Tuning the minimum direct gap of Ag3AsSe3 (R3c) by biaxial strain in the (0001) plane

This search looks for the biaxial strain in the (0001) plane at which the minimum direct gap of Ag3AsSe3 (R3c) hits 1.133 eV to within 0.010 eV, using PBE as implemented in the unnamed plane-wave code. The setup allows runs at -3, -2, -1 and 0 % and at nothing in between.

Our first setting is -2 %. It gives 1.045 eV. Too low, but one point says nothing about the direction. A second run at -1 % gives 1.139 eV. That meets the target of 1.133 eV within the tolerance, so no further runs are needed.